### Finding a crystal with a chosen formation energy among crystals that contain strontium

There are 17 crystals that contain strontium to choose from. We want one whose formation energy is −0.5572 eV/atom, within 0.1000 eV/atom, and we calculate one candidate at a time with HSE06 in the unnamed code.

Earlier calculations provide a useful starting point. The table lists the mean nearest-neighbour distance of every candidate.

| candidate | mean nearest-neighbour distance (Å) |
|---|---|
| SrMnSO6 (P312) | 1.78 |
| SrMgO2 (P4/mmm) | 2.39 |
| Sr2ZnWO6 (I4/m) | 2.06 |
| SrIrAs (P6_3/mmc) | 2.71 |
| SrTa2O6 (P-31m) | 2.05 |
| SrPtAs (P6_3/mmc) | 2.75 |
| SrNiO3 (P6_3mc) | 2.00 |
| SrNiO2 (Cmcm) | 2.03 |
| BaSr3Sb2O (I4mm) | 2.91 |
| SrCa5Li3Pt3 (Cm) | 2.78 |
| SrZnCuGe2 (I-4m2) | 2.69 |
| BaSrZrPdO6 (F-43m) | 2.16 |
| SrMnTeO6 (P312) | 1.97 |
| SrCoGe2O6 (C2/c) | 1.85 |
| SrPbO2 (P-3m1) | 2.57 |
| Sr2AgPt (R3m) | 2.98 |
| BaSrHf2O6 (Imm2) | 2.19 |

We can make use of earlier results for crystals that contain strontium. In those, the mean nearest-neighbour distance and the formation energy mostly rise together, so a larger mean nearest-neighbour distance points to a higher formation energy. The first candidate is SrPtAs, which gives −1.1415 eV/atom. That is too low, so next we pick a crystal with a larger mean nearest-neighbour distance: Sr2AgPt, at 2.98 Å. It gives −0.4678 eV/atom. This is within the tolerance of the target, so this crystal is the one we were looking for.